Which of the films that contain selenium has the wanted ionisation energy?

The question here is which of 14 films that contain selenium reaches an ionisation energy of 6.067 eV, give or take 0.040 eV. We calculated the ionisation energy one candidate at a time, using PBE in Quantum ESPRESSO. From earlier calculations we already know the mean nearest-neighbour distance for every candidate. These values are shown here:

| candidate | crystal structure | film | mean nearest-neighbour distance (Å) |
|---|---|---|---|
| Zn5Te2SeS2(010) | Imm2 | 6.2 Å | 2.438 |
| Zn5Se2S3(11-20) | R3m | 3.9 Å | 2.305 |
| Cd2TeSe(11-20) | P3m1 | 6.8 Å | 2.684 |
| Zn5Se3S2(100) | I-4m2 | 8.0 Å | 2.359 |
| Ca2Zn2SeS3(11-20) | P3m1 | 8.3 Å | 2.460 |
| ZnSe(110) | zinc blende | 6.1 Å | 2.431 |
| InCuSeS(11-20) | R3m | 4.0 Å | 2.360 |
| Cd2HgTe2Se(100) | I-4m2 | 9.2 Å | 2.736 |
| HfTiSe4(010) | P2_1/m | 7.7 Å | 2.471 |
| Cd5Te2Se2S(11-20) | R3m | 8.9 Å | 2.640 |
| Na2Au2TeSe(010) | Amm2 | 9.3 Å | 2.680 |
| Ge3TeSeS(010) | Cm | 4.0 Å | 2.546 |
| AlInSe3(10-10) | R32 | 5.9 Å | 2.430 |
| SnPb4SeS4(100) | I4mm | 8.5 Å | 2.755 |

Our choice was guided by earlier results for films that contain selenium, where those with a larger mean nearest-neighbour distance mostly have a lower ionisation energy.

For SnPb4SeS4(100), our first candidate, we get an ionisation energy of 4.610 eV.

That falls short of the target. Moving to a smaller mean nearest-neighbour distance, we tried Zn5Se3S2(100) at 2.359 Å, which gives 5.788 eV.

The value is below the target, so we picked Zn5Se2S3(11-20), which has a smaller mean nearest-neighbour distance (2.305 Å). Its result is 6.044 eV.

So this is the crystal we were looking for.